Which of 12 crystals of two elements has a volume per atom of 12.9 Å³, to within 1.0 Å³? Calculations with r2SCAN+D3(BJ) in VASP 6.6.1, one candidate at a time, answer this. The table below gives the mean atomic mass of each candidate, which is already known.

```
candidate,structure,mean atomic mass (u)
TiAl,WC type,37.4
Si3N4,P-43m,20.0
PbTe,rock salt,167.4
BiSb,R3m,165.4
NbRu,P4/mmm,97.0
PbS,rock salt,119.6
AlPt,P2_13,111.0
TiTe2,CdI2 type,101.0
In3As,ReO3 type,104.8
PbSe,Cmcm,143.1
BN,wurtzite,12.4
ScCu,rock salt,54.3
```

In earlier work on crystals of two elements, the volume per atom has generally been larger where the mean atomic mass is higher, so we pick candidates with that in mind.

The search begins with BiSb, giving 33.0 Å³.

The result is too high. Choosing a lower mean atomic mass, we take ScCu, whose mean atomic mass is 54.3 u, and get 18.8 Å³.

This is above the target, so we move to a crystal with a lower mean atomic mass, namely Si3N4 (20.0 u), which gives 9.8 Å³.

From a straight line through the last two results, the mean atomic mass we want is about 31.8 u. The nearest remaining candidate is TiAl (37.4 u), giving 16.2 Å³.

The search has ended without a match. Going by the results so far and the rule that guided the search, the crystal we are after should have a mean atomic mass between 20.0 u and 37.4 u, but none of the untried candidates falls in that range. The nearest result was for Si3N4, at 9.8 Å³.